**Finding the biaxial strain in the (10-10) plane that gives Si3N4 (P6_3/m) a target density**

Calculations with PBEsol in VASP are used to find out at which biaxial strain in the (10-10) plane the density of Si3N4 (P6_3/m) equals 3.272 g/cm³, to within 0.005 g/cm³. No run can be made at settings other than -2.25, -1.5, -0.75 and 0 %.

The search starts at 0 %, where the result is 3.177 g/cm³. A result that is too low can be corrected with a known relation, namely that stretching a crystal usually lowers its density. Following it, the search continues at -1.5 %, which gives 3.238 g/cm³. The last two results define a straight line that reaches the target at about -2.34 %. Since the closest setting available is -2.25 %, the next run uses it and gives 3.270 g/cm³. This value matches 3.272 g/cm³ within the tolerance, which ends the search.